Search over share of Fe replaced by Mn for a target longitudinal speed of sound in Fe (fcc)

Calculations with PET-OMAD-S in UPET 0.3.1 serve to locate the share of Fe replaced by Mn at which Fe (fcc) reaches a longitudinal speed of sound of 7.71 km/s, within 0.06 km/s. Only the settings 0, 25, 50, 75 and 100 % were available for the runs.

A first run is made at 100 % and gives 6.60 km/s.

Starting at the edge of the range produced a result that was too low. The search therefore continues on the one remaining side with 75 %, for which the calculation gives 7.05 km/s.

Linear estimation from the last two runs gives about 38 %. At 50 %, the closest setting available, the result is 7.30 km/s.

According to a straight line through the two latest runs, the target should be met near 9 %. The nearest setting, 0 %, gives 7.74 km/s.

That result lies close enough to 7.71 km/s, so no further run is needed.